At which biaxial strain in the (001) plane does the density of La5Si5I3 (C2/m) come to 5.683 g/cm³, within 0.009 g/cm³? This is answered with PBEsol in the unnamed code. Runs are available only at -3, -2, -1 and 0 %.

The first setting is -1 %. It gives 5.560 g/cm³. So far the value is too low. It is known that stretching a crystal usually lowers its density. The search therefore moves to -2 %, which gives 5.620 g/cm³. A straight line through the last two points crosses the target at about -3.0 %. The run at -3 %, the nearest setting, gives 5.679 g/cm³. The result is close enough to the target. The search took three runs.